Target: a density of 3.028 g/cm³ for B3P2N (Imm2), with a tolerance of 0.010 g/cm³. We vary the biaxial strain in the (100) plane and calculate each case with PET-OMAD-S in UPET. Any run has to use one of 0, +1, +2 and +3 %. Settings in between are not available.

We start at 0 % and get 3.152 g/cm³. So far the result is too high. The physics helps here: stretching a crystal usually lowers its density. Following that, we run +2 % and obtain 3.050 g/cm³. We moved toward the target but not far enough. The next run, at +3 %, gives 2.999 g/cm³. The two neighbouring settings +2 % and +3 % give results on either side of 3.028 g/cm³, and both are outside the tolerance. +2 % is the nearer of the two, with 3.050 g/cm³. If we connect the two results with a straight line, it meets 3.028 g/cm³ at about +2.4 %.

Laid out in one table, in the order they were done, the runs look like this:

```
strain (%)  density (g/cm³)
0                     3.152
2                     3.050
3                     2.999
```